At which biaxial strain in the (100) plane does the minimum direct gap of SiGe (Pmma) reach 0.42 eV, within 0.03 eV? This is determined by calculations with rSCAN in VASP. Calculations can be carried out at -3, -2, -1 and 0 % and at no other settings.

At 0 %, 0.80 eV is obtained. With the first value too high and the first setting already at the edge of the range, all remaining candidates lie on one side. The run at −1 % followed, giving 0.65 eV. The linear estimate is about −2.5 %. Nearest setting: −3 %. Result: 0.15 eV. By a straight line through the two latest results, the target lies at about −1.9 %. The run at −2 %, nearest to it, gives 0.41 eV. The result lies within the tolerance of the target, so the search was ended after four runs.